Screening crystals of four elements for a target band gap

PBE0+SOC calculations in the unnamed code, one candidate at a time, seek a band gap of 0.804 eV (within 0.200 eV) among 11 crystals of four elements.

Already known for all candidates is the mean atomic mass:

<table>
<tr><th>candidate</th><th>mean atomic mass (u)</th></tr>
<tr><td>ZrTiZn2O6 (R3)</td><td>36.58</td></tr>
<tr><td>AlGaIn2N4 (R3m)</td><td>47.80</td></tr>
<tr><td>Zn3Cd2SeS4 (I-4m2)</td><td>62.82</td></tr>
<tr><td>AlGaIn2P4 (R3m)</td><td>56.28</td></tr>
<tr><td>HfTiZn2O6 (R3)</td><td>45.31</td></tr>
<tr><td>Zn3Be2SeS4 (I-4m2)</td><td>42.14</td></tr>
<tr><td>NaLuRhSb (F-43m)</td><td>105.66</td></tr>
<tr><td>TiZn2PbO6 (R3)</td><td>48.18</td></tr>
<tr><td>TiZn2SnO6 (R3)</td><td>39.33</td></tr>
<tr><td>AlGaIn2Sb4 (R3m)</td><td>101.67</td></tr>
<tr><td>LiLuRhSb (F-43m)</td><td>101.64</td></tr>
</table>

The choice is guided by earlier results for crystals of four elements: where the mean atomic mass is higher, the band gap is mostly smaller.

LiLuRhSb comes first and gives 1.474 eV. Too high, hence a higher mean atomic mass. NaLuRhSb, at 105.66 u, gives 0.846 eV. The value falls inside the tolerance, so the search stops with this crystal.